The minimum direct gap of BaSnO3 (cubic perovskite) is to be brought to 3.224 eV, within 0.008 eV, by adjusting the strain along [001] under uniaxial stress. All runs use GLLB-SC in GPAW. Prior to these calculations, all structures were relaxed using r2SCAN. The admissible settings are limited to -1, -0.5, 0 and +1 %.

The run at −1 % returns 3.294 eV. An extreme setting was used for the first run, and the resulting value exceeded the target. The remaining settings all lie on one side of it. Of these, −0.5 % came next and gave 3.257 eV. From the last two runs, a linear estimate puts the target at approximately −0.05 %. The nearest setting that can be used is 0 %, which gives 3.224 eV. The target is thereby reached within the tolerance, which ends the search after a total of three runs.